The aim is to find the pressure at which the mean nearest-neighbour distance of MgRuP2 (R3m) reaches 2.3149 Å, to within 0.0010 Å. The mean nearest-neighbour distance is calculated with PBE in VASP. Calculations are available only at the following settings: 0, 1, 2, 3 and 4 GPa.

The search begins at 3 GPa, which gives 2.3008 Å. It is known that pressure usually brings the atoms closer together. With the current value too low, the next run therefore uses 1 GPa and returns 2.3119 Å. A linear estimate from the last two runs puts the target at about 0.5 GPa. The closest setting available is 0 GPa, and it gives 2.3178 Å. Between the adjacent settings 0 GPa and 1 GPa the result passes through the target of 2.3149 Å, but neither value is within the tolerance, so no setting is found. Of the two, 0 GPa comes closest, at 2.3178 Å. By linear interpolation the target corresponds to approximately 0.5 GPa.

Below, the runs set out above are listed in full, in the order in which they were made.

| pressure (GPa) | mean nearest-neighbour distance (Å) |
|---|---|
| 3 | 2.3008 |
| 1 | 2.3119 |
| 0 | 2.3178 |